Question: at what pressure is the band gap of NaNO3 (R-3c) equal to 3.72 eV, within 0.01 eV? Method: r2SCAN calculations with GPAW. Only the settings 0, 2.5, 5 and 7.5 GPa are available for runs.

The search begins at 0 GPa, which gives 3.64 eV.
The first result, taken at an end of the range, was too low. That leaves settings on one side only, so we go on with 5 GPa, which yields 3.73 eV.
The result is within the tolerance, so no more runs are needed. The search took two runs.
For exactly 3.72 eV, interpolation between the runs gives about 4.44 GPa.